### Lattice parameter c of Cs2Pb2Br3Cl3 (P-4m2) as a function of pressure

At which pressure does Cs2Pb2Br3Cl3 (P-4m2) attain a lattice parameter c of 11.36 Å, within a tolerance of 0.02 Å? Calculations with r2SCAN in the unnamed code are used to answer this. Calculations are available only at the following settings: 0, 1, 2 and 4 GPa.

At 0 GPa, the starting point, the calculation returns 11.63 Å. With the value too high, the relation that pressure usually shortens the lattice parameters determines the side on which to continue. The run at 2 GPa returns 11.35 Å. This is sufficiently close to 11.36 Å, and the search concludes at this point.